Here is how I looked for the biaxial strain in the (0001) plane that brings the density of Si7Ge3C4 (R3m) to 3.979 g/cm³, within 0.006 g/cm³. All runs used PET-MAD-S 1.6 in UPET. Runs are possible at -2.25, -1.5, -0.75 and 0 % and at no setting in between.

First I tried 0 % and got 3.861 g/cm³. With the current value too low, and given that stretching a crystal usually lowers its density, the sensible next step was -0.75 %. It produced 3.901 g/cm³. Drawing a straight line through the last two results puts the target near -2.21 %, so I went to the closest setting, -2.25 %, and got 3.982 g/cm³. Since that falls inside the tolerance, no further runs were needed. In total it took three runs.